### Determination of the pressure that gave In3Ni2Pd (Cmmm) the wanted lattice parameter a

The task was to find the pressure at which the lattice parameter a of In3Ni2Pd (Cmmm) reached 5.2523 Å, within 0.0060 Å. This was determined with PBEsol calculations in VASP. Runs were restricted to 0, 3, 6 and 12 GPa.

A first calculation at 0 GPa returned 5.3799 Å.

It was known that pressure usually shortens the lattice parameters. As the current value was too high, the search moved to 3 GPa, which gave 5.3417 Å.

A straight line through the last two runs reached the target at about 10.0 GPa. The nearest available setting was 12 GPa, which gave 5.2507 Å.

The result met the target of 5.2523 Å within the tolerance, so no further runs were made.